### Finding the strain along [0001] under uniaxial stress that gives Ti (P6/mmm) a target maximum zone-centre phonon frequency without LO shift

Goal: a maximum zone-centre phonon frequency without LO shift of 260.3 cm⁻¹ for Ti (P6/mmm), within 0.5 cm⁻¹, by varying the strain along [0001] under uniaxial stress. All runs use HSEsol in the unnamed plane-wave code. Runs are possible only at -1.5, -0.75, 0, +0.75 and +1.5 %.

Run 1 at 0 %: 255.9 cm⁻¹. The result lies below the target, and a single run gives no direction. The run at −0.75 % gives 258.1 cm⁻¹. A straight line through the last two runs reaches the target at about −1.50 %. The nearest available setting, −1.5 %, gives 260.2 cm⁻¹. This meets the target 260.3 cm⁻¹ within the tolerance. The search ends here, after three runs.